The task is to find the strain along [1-100] under uniaxial stress at which CoCu5Sn6 (P-3m1) has a transverse strain of 0.8 %, to within 0.1 %. Calculations with PET-OMat-S, performed in UPET, provide the answer. Calculations can be carried out only at the following settings: -2, -1, +1 and +2 %.

The first run, at +1 %, gives -0.4 %.

The value obtained so far is too low. Since a crystal that is stretched in one direction usually shrinks across it, the next run uses -1 %, which gives 0.4 %.

From the last two runs, a linear estimate gives about -2.0 %. The next run is made at -2 %, the setting closest to it, with the result 0.8 %.

The target of 0.8 % is reached at -2 %, with 0.8 %, after three runs in total.